We look for the biaxial strain in the (001) plane at which MgCd2HgSe4 (I-42m) has a density of 5.556 g/cm³. A result within 0.008 g/cm³ of this counts as a match. All runs use HSE06 in the unnamed code. Only the following settings are open to us for calculations: -2.4, -1.2, 0, +1.2 and +2.4 %. Any answer must come from one of these.

The first run, at −2.4 %, gives 5.688 g/cm³. The value so far is too high. We know that stretching a crystal usually lowers its density, so the next setting should lie on the side this points to. We try −1.2 %, which gives 5.638 g/cm³. If we draw a straight line through the last two results, it meets the target at roughly +0.8 %. We take the closest available setting, +1.2 %, and get 5.554 g/cm³. This is close enough to the target of 5.556 g/cm³, so the search ends after three runs.

The following table gathers the runs we have just walked through, from first to last.

```
strain (%),density (g/cm³)
-2.4,5.688
-1.2,5.638
1.2,5.554
```